### Finding a target Debye temperature among crystals that contain nitrogen

This memo tracks a search through 9 crystals that contain nitrogen for a Debye temperature of 1115 K, within 60 K. Each candidate is run separately with rev-vdW-DF2 in Quantum ESPRESSO. For each candidate, the volume per atom from earlier calculations is listed below.

```
candidate    structure  volume per atom (Å³)
InBAsN            Amm2                19.780
AlN          NiAs type                 8.582
BN         zinc blende                 5.932
AlBAsN            Amm2                16.497
AlBN2               Cm                 9.096
AlBN2               Pm                 9.574
BN            wurtzite                 5.949
GaBAsN            Amm2                16.720
AlN        zinc blende                10.627
```

For crystals that contain nitrogen, earlier results point to a trend: as the volume per atom goes up, the Debye temperature mostly goes down. So a larger volume per atom suggests a lower Debye temperature, and we pick accordingly.

Our first run is on AlBN2 (Cm), which gives 899 K.

Since the value is too low, we try AlN (NiAs type), which has a smaller volume per atom of 8.582 Å³. Result: 1085 K.

That matches the target of 1115 K, and the search ends with this crystal.